# Searching crystals that contain tin for a chosen elastic constant C12

This search goes through 11 crystals that contain tin to find one with an elastic constant C12 of 33.30 GPa, within 2.00 GPa. The elastic constant C12 is calculated with PET-OMat-S in UPET, one candidate at a time. Earlier calculations give the volume per atom of each candidate, listed in the table below.

\begin{tabular}{lrr}
\hline
candidate & structure & volume per atom (Å³) \\
\hline
Mg2ZnNiSn2 & R3m & 20.61 \\
Ge2Sn3C & I-4m2 & 24.95 \\
Si5Sn3C4 & P3m1 & 16.48 \\
SnS & rock salt & 25.01 \\
Sn5C3 & P-43m & 20.96 \\
Si5Ge2Sn5 & P3m1 & 26.94 \\
Ti6Sn2B & P-62m & 17.01 \\
SrFe2SnO6 & P4/mmm & 11.81 \\
CuAu2Sn & P3m1 & 19.07 \\
CdSnSbP & R3m & 31.28 \\
TaSnS8 & P422 & 22.31 \\
\hline
\end{tabular}

For crystals that contain tin, earlier results show a common pattern: when the volume per atom is larger, the elastic constant C12 is mostly lower. Let's use that to pick candidates. First on the list is SnS, which gives an elastic constant C12 of 15.08 GPa. This is too low, so a crystal with a smaller volume per atom is taken next: Sn5C3, with 20.96 Å³. It gives 58.53 GPa. From the last two results, a linear estimate points to a volume per atom of roughly 23.31 Å³. We try TaSnS8, whose volume per atom of 22.31 Å³ is nearest, and obtain 38.64 GPa. Because the result is too high, we choose Ge2Sn3C, whose volume per atom of 24.95 Å³ is larger. Its result is 32.79 GPa. This is the crystal we were looking for, so the search is finished.